## Which of the crystals of space group I-42m has the wanted minimum direct gap

We want a crystal with a minimum direct gap of 3.1 eV, to within 0.1 eV, from a list of 11 crystals of space group I-42m. The calculations, with HSE06 in VASP, go one candidate at a time. Before these calculations, each structure was relaxed with another method, r2SCAN. Each candidate comes with a known mean atomic mass, as listed here.

| candidate | mean atomic mass (u) |
|---|---|
| In2CdGeP4 | 67 |
| GaInCu2S4 | 55 |
| NaMg2AlTe4 | 76 |
| Zn2AgBO4 | 39 |
| BeAg2SnSe4 | 82 |
| GaTlCu2S4 | 66 |
| CdCu2SnSe4 | 84 |
| CdCu2SiSe4 | 73 |
| BeAl2SiAs4 | 49 |
| GaInAu2S4 | 88 |
| CdCu2GeSe4 | 79 |

For crystals of space group I-42m, earlier results suggest a useful rule: where the mean atomic mass is higher, the minimum direct gap is mostly smaller. This helps decide which candidate to try.

The calculation for BeAg2SnSe4, the first candidate, gives 0.7 eV.

To bring the value up toward the target, we take Zn2AgBO4, with a lower mean atomic mass of 39 u. Its result is 3.1 eV.

This result is within the tolerance, and so this crystal is the answer to the search.